Tuning the mean nearest-neighbour distance of In2Cu2Au (P3m1) by biaxial strain in the (10-10) plane

Using UPET with PET-OMAD-S, runs at several values of the biaxial strain in the (10-10) plane are made until the mean nearest-neighbour distance of In2Cu2Au (P3m1) is within 0.003 Å of 2.613 Å. Runs are available only at the following settings: -2, -1, 0, +1 and +2 %.

A first run at 0 % yields 2.587 Å.

Going to +1 % is the natural next step, because the value is too low and stretching a crystal usually moves its atoms apart. The run at +1 % gives 2.599 Å.

A linear estimate from the last two runs points to about +2.2 %. The run is made at +2 %, the nearest available setting, and yields 2.612 Å.

That is within the tolerance of the target, so the search ends after three runs in total.